This entry determines, by rVV10 calculations in the unnamed plane-wave code, the biaxial strain in the (010) plane at which CoPbH3 (Cmcm) attains a density of 7.354 g/cm³ within 0.020 g/cm³. For this question I am restricted to runs at -1.2, 0, +1.2 and +2.4 %.

The run at 0 % comes first and gives 7.623 g/cm³.

So far the result is too high. It is known that stretching a crystal usually lowers its density. This points me to +2.4 %, and that run gives 7.351 g/cm³.

The result falls inside the tolerance, and I stop the search at this point.

Interpolation between the runs puts exactly 7.354 g/cm³ at about +2.37 %.